Which pressure gives the volume per atom we want for Pt (fcc)

Goal: find the pressure that brings the volume per atom of Pt (fcc) to 15.16 Å³, give or take 0.02 Å³. Method: PBEsol, code: the unnamed code. Calculations can be done at -2, -1, 0, 0.9, 4.5, 9, 15 and 22.5 GPa, and at no other setting.

The first run, at 0 GPa, gives 15.04 Å³. The current result is too low. It helps to recall that pressure lowers the volume per atom. Following that, we moved to -1 GPa, with a result of 15.09 Å³.

A straight line through the last two runs reaches the target at about -2.40 GPa. The nearest setting we can use is -2 GPa, and it gives 15.15 Å³. The result lies within the tolerance, and we stop the search at this point.